### Finding the pressure that gives Co7SiGe (P3m1) a chosen density

This section determines the pressure that brings the density of Co7SiGe (P3m1) to 8.758 g/cm³ within 0.020 g/cm³. The calculations use PBE in VASP 6.6.1. The setting must come from the list 0, 3, 6 and 9 GPa, as these are the only values at which a run is possible.

The search opens with a run at 0 GPa. It yields 8.503 g/cm³.

The value so far is too low. Since pressure raises the density, the next run moves to 6 GPa, which gives 8.746 g/cm³. This meets the target 8.758 g/cm³ within the tolerance and ends the search after two runs.